Using PBEsol in VASP 6.6.1, I searched for the biaxial strain in the (010) plane that gives TiMo2 (Fmmm) a Fermi velocity of 4.56 ×10⁵ m/s, within 0.01 ×10⁵ m/s. The available settings are 0, +0.5, +1 and +1.5 %, and I have no runs between them.

Starting at +0.5 %, I get 4.62 ×10⁵ m/s. This is above the target, and one run does not show which way to move. A second run at 0 % gives 4.67 ×10⁵ m/s. From a straight line through the last two points, the target should lie at about +1.10 %. The closest setting I can use is +1 %, and it gives 4.56 ×10⁵ m/s. It meets the target of 4.56 ×10⁵ m/s within the tolerance, so I made no further runs.

The following table gives every run from the steps above, listed in the order I ran them.

```
strain (%)  mean Fermi velocity (×10⁵ m/s)
0.5                                   4.62
0                                     4.67
1                                     4.56
```